## Finding the biaxial strain in the (0001) plane at which Na3LiS4 (P-3m1) reaches a chosen effective electron mass

Here the aim is to adjust the biaxial strain in the (0001) plane until the effective electron mass of Na3LiS4 (P-3m1) comes within 0.01 mₑ of 0.51 mₑ. Each run is a calculation with LDA in GPAW 26.7.0. The geometry of each crystal was fixed in advance by a relaxation with PBEsol. In the present case, a calculation can be run at -2.4, -1.2, 0, +1.2 and +2.4 % only.

To begin with, we try +1.2 %, and the result is 0.71 mₑ.

We are above the target, and from one result we cannot yet tell the direction. We therefore calculate at -1.2 % as well, with the result 0.53 mₑ.

Since the last step brought us closer without reaching the target, we continue in the same direction to -2.4 %. The result is 0.48 mₑ.

The results for -2.4 % and -1.2 % bracket the target of 0.51 mₑ, and there is no setting between them. Neither result lies within the tolerance. The best we can report is -1.2 %, which gives 0.53 mₑ, together with a linear estimate of about -1.7 % for the setting that would meet the target.